My goal was to find, among 11 crystals that contain sulfur, one whose mean nearest-neighbour distance comes to 2.3898 Å within 0.0200 Å. I ran PBEsol calculations in VASP for one candidate at a time.

The mean atomic mass is already known for every candidate, and I list it below.

\begin{tabular}{lrr}
\hline
candidate & structure & mean atomic mass (u) \\
\hline
Mg2SO & P4/mmm & 24 \\
FeSeS & Pmn2\_1 & 56 \\
RhSbS & P2\_13 & 86 \\
Mg2Sn2Te3S & Pmmm & 88 \\
Be4SO3 & P-43m & 15 \\
MgSn2SeS2 & I4/mmm & 67 \\
ScMnS2 & P4/mmm & 41 \\
Zn2CdS3 & Cmc2\_1 & 57 \\
Zr2HfPb3S9 & P3m1 & 85 \\
BiTeS & C2/m & 123 \\
Mg3HgS4 & P-4m2 & 50 \\
\hline
\end{tabular}

I chose with one rule in mind: for crystals that contain sulfur, earlier results show the mean atomic mass and the mean nearest-neighbour distance mostly rise together, so a higher mean atomic mass points to a larger mean nearest-neighbour distance. First up was MgSn2SeS2, at 2.6914 Å. The result exceeded the target, and a candidate with a lower mean atomic mass was chosen, ScMnS2 at 41 u. This gave 2.5490 Å. Too high. Next I took Mg2SO, whose mean atomic mass is lower (24 u), and got 2.3782 Å. That makes this the crystal I was after, matching 2.3898 Å closely enough.